Finding the share of Sn replaced by C that gives SiSn (P-6m2) the wanted volume per atom

Using SevenNet with SevenNet-l3i5, I searched for the share of Sn replaced by C at which the volume per atom of SiSn (P-6m2) comes to 15.000 Å³, within 0.800 Å³. The settings we could run are 0, 33.3, 66.7, 83.3 and 100 %. Nothing in between was computed.

Starting point 100 %, result 11.252 Å³.

First run: an extreme setting, and the value is too low. There is nothing further out in that direction, so the search moves the other way. 66.7 % gives 14.916 Å³. Good enough. The search ends here, after two runs in total.